The task was to set the pressure so that GaSb (zinc blende) had a band gap of 1.35 eV, within 0.02 eV. Calculations with B3PW91 in PySCF 2.15.1 answered it. We did not relax the structures here. That had been done earlier with PBEsol. The available settings were 0, 1, 2, 3 and 4 GPa. No others could be used.

A first run at 0 GPa came out at 1.04 eV.

The first run had used the setting at one end of the range. Its result was too low. Only settings on one side were left. The next was 1 GPa. It gave 1.20 eV.

Fitting a straight line to the last two points gave about 1.9 GPa. At 2 GPa, the nearest available setting, the value was 1.34 eV.

That met the tolerance. The search was over after three runs.